Single layers: selection by effective electron mass

The aim is to find which of 11 single layers has an effective electron mass of 0.170 mₑ, within 0.010 mₑ. The effective electron mass is calculated with PBE+D4 in CP2K, one candidate at a time.

The table below lists the band gap of each candidate, taken from earlier calculations.

| candidate | band gap (eV) |
|---|---|
| In2S3 | 1.743 |
| Bi2S3 | 1.462 |
| InBi2SbSe6 | 0.758 |
| SbPO4 | 3.991 |
| Bi2TeSe2 | 0.877 |
| InBi2SbS6 | 1.041 |
| Ga2TeSe | 1.241 |
| Al4TeSe2S | 1.547 |
| Ga4TeSe2S | 1.397 |
| In4TeSe2S | 1.277 |
| InBi2SbTe6 | 0.519 |

In earlier results for single layers, those with a larger band gap mostly had a larger effective electron mass. The search relies on this trend when choosing candidates.

The calculation for InBi2SbS6, the first candidate, gives 0.210 mₑ.

The result lies above the target, so the search turns to InBi2SbSe6, whose band gap of 0.758 eV is smaller. Its calculated value is 0.165 mₑ.

That result is within the tolerance, so this is the crystal that was sought.